At which pressure does the density of Hf2TaVSi4 (Pmmm) come to 9.409 g/cm³, within 0.040 g/cm³? We answer this with calculations using PET-MAD-S 1.6 in UPET. Calculations were possible only at 0, 3, 6 and 12 GPa.

Our first run is at 0 GPa, and it comes out at 9.152 g/cm³. The value so far is too low. Since pressure raises the density, the next setting should lie on the side that corrects this, so we try 6 GPa, which gives 9.594 g/cm³. A straight line through the last two runs reaches the target at about 3.5 GPa. The nearest available setting is 3 GPa, which gives 9.382 g/cm³. Since the result now agrees with the target within the tolerance, no further runs are needed.